Using r2SCAN+D3(BJ) in VASP, we looked for the biaxial strain in the (001) plane at which the minimum optical phonon frequency of SnO (P4/nmm) comes to 108 cm⁻¹, allowing a deviation of 1 cm⁻¹. The available runs are restricted to -1.2, 0, +1.2 and +2.4 %, and intermediate settings were not computed.

The search began at 0 %, where the value is 117 cm⁻¹. As the result is too high and the direction is not yet known, a second run at +2.4 % followed, giving 108 cm⁻¹. The target, 108 cm⁻¹, is thus reached within the tolerance after two runs, and the search ends.